# ZrTiPb2O6 (Amm2): determination of the biaxial strain in the (001) plane that yields a target density

This section describes a search for the biaxial strain in the (001) plane that brings the density of ZrTiPb2O6 (Amm2) to 7.114 g/cm³, with a tolerance of 0.020 g/cm³. All runs use MACE-MPA-0 in MACE. Runs are restricted to the settings 0, +1.5, +3 and +4.5 %.

The initial setting is 0 %, for which the calculation gives 7.495 g/cm³. The next setting is +3 %, since the value so far is too high and stretching a crystal usually lowers its density. The run with +3 % returns 7.248 g/cm³.

A straight line through the last two runs reaches the target at about +4.6 %. The nearest available setting, +4.5 %, is used next and gives 7.124 g/cm³. The search therefore ends, the target of 7.114 g/cm³ having been reached within the tolerance after three runs.